### Steering Cd4TeSe3 (Cm) towards a target volume per atom through the share of Se replaced by S

Calculations with r2SCAN, run in VASP, are used to find the share of Se replaced by S that brings the volume per atom of Cd4TeSe3 (Cm) to 28.52 Å³, allowing 0.10 Å³ either way. Any answer has to come from a short list, since runs are available at 0, 33.3, 66.7 and 100 % and nowhere in between.

At 100 %, the starting point, the result is 27.70 Å³. The search began at an extreme setting, and the result came out too low. That leaves settings on one side only. Trying 66.7 % next gives 28.58 Å³. That is within the tolerance, so the search stops here. Exactly 28.52 Å³ would come at roughly 69.0 %, to judge by interpolating between the runs.